## Looking for the right elastic constant C11 among crystals that contain zinc

Out of 15 crystals that contain zinc, which one has an elastic constant C11 of 291 GPa, within 10 GPa? We calculate elastic constant C11 one candidate at a time with WC in SIESTA.

Let's start from what we have: the formation energy of every candidate, known from earlier calculations.

<table>
<tr><th>candidate</th><th>structure</th><th>formation energy (eV/atom)</th></tr>
<tr><td>ZnAg3</td><td>Cu3Au type</td><td>-0.0414</td></tr>
<tr><td>ZnSnSb2</td><td>I-42d</td><td>0.0609</td></tr>
<tr><td>Zn3CdSeS3</td><td>P3m1</td><td>-0.7019</td></tr>
<tr><td>Zn3PbTe4</td><td>P-43m</td><td>-0.1533</td></tr>
<tr><td>ZnTe</td><td>zinc blende</td><td>-0.2525</td></tr>
<tr><td>MnZn3</td><td>Cu3Au type</td><td>-0.0478</td></tr>
<tr><td>Mg3ZnO4</td><td>R-3m</td><td>-2.6339</td></tr>
<tr><td>ZnCu2SiS4</td><td>I-4</td><td>-0.6634</td></tr>
<tr><td>ZnPbS2</td><td>R-3m</td><td>-0.6646</td></tr>
<tr><td>Zn2Sn</td><td>antifluorite</td><td>0.2983</td></tr>
<tr><td>TiZn2PbO6</td><td>R3</td><td>-1.9147</td></tr>
<tr><td>Zn3TeS2</td><td>I-4m2</td><td>-0.5901</td></tr>
<tr><td>Zn3Cd2Se2S3</td><td>R3m</td><td>-0.6337</td></tr>
<tr><td>ZnSnTeSe</td><td>P3m1</td><td>-0.2160</td></tr>
<tr><td>ZnPbTeSe</td><td>P3m1</td><td>-0.2832</td></tr>
</table>

Here's a helpful pattern: among crystals that contain zinc, the formation energy and the elastic constant C11 tend to move in opposite directions. A higher formation energy mostly means a lower elastic constant C11.

Our first calculation is for ZnPbS2, and it gives 115 GPa. This is too low. A crystal with a lower formation energy is next. This is Mg3ZnO4, with a formation energy of -2.6339 eV/atom. It gives 315 GPa. The value being too high, the search turns to TiZn2PbO6, which has a higher formation energy (-1.9147 eV/atom). Its calculated value is 289 GPa. This crystal fits, and the search ends after three runs.